The aim here is to find the biaxial strain in the (001) plane at which the in-plane stress of AlFe (CsCl type) reaches 2.22 GPa, within 0.20 GPa. The calculations use MEAM in LAMMPS. Calculations were possible only at -2, -1, +1 and +2 %.

The search begins at −1 %, with a result of −0.93 GPa. The value so far is too low. Since more stretching needs more tensile stress, the next setting should lie on the side that corrects this, so we try +1 %, which gives 1.09 GPa. Drawing a straight line through the last two results, we expect the target at about +2.1 %. The nearest setting we can use is +2 %. It gives 2.25 GPa. With this result inside the tolerance, we can stop the search.

The table below lists all the runs described above, in the order in which they were made.

```
strain (%),in-plane stress (GPa)
-1,-0.93
1,1.09
2,2.25
```